Problem: at which biaxial strain in the (0001) plane does the density of Mg2ZnO3 (P-3m1) reach 4.89 g/cm³, within 0.01 g/cm³? We answer this with r2SCAN calculations in VASP. Calculations are available only at the following settings: -2.4, -1.6, -0.8 and 0 %.

The first run, at -2.4 %, gives 4.94 g/cm³.

The value so far is too high. Because stretching a crystal usually lowers its density, the next setting should lie on the side this indicates, so we try -1.6 %. It gives 4.88 g/cm³.

Here the result meets the target within the tolerance, and the search is complete after two runs.

Between the runs, an interpolation puts exactly 4.89 g/cm³ at roughly -1.733 %.